Runs with PBE in VASP were made to find the strain along [0001] under uniaxial stress at which Ta3Nb2VN6 (P-6) had a transverse strain of 0.18 %, within 0.02 %. The set of settings at which runs could be made was restricted to -1, -0.5, +0.5 and +1 %.

The search began at +1 %, which gave −0.19 %. At this point the result was too low. It is known that a crystal that is stretched in one direction usually shrinks across it. The search therefore moved to +0.5 %, which gave −0.09 %.

From the last two runs, a linear estimate placed the target near −0.85 %. The nearest available setting, −1 %, gave 0.19 %. This value was accepted as within the tolerance, which ended the search.

The table below lists every run described above, in the order in which it was carried out.

```
strain (%)  transverse strain (%)
1                           −0.19
0.5                         −0.09
−1                           0.19
```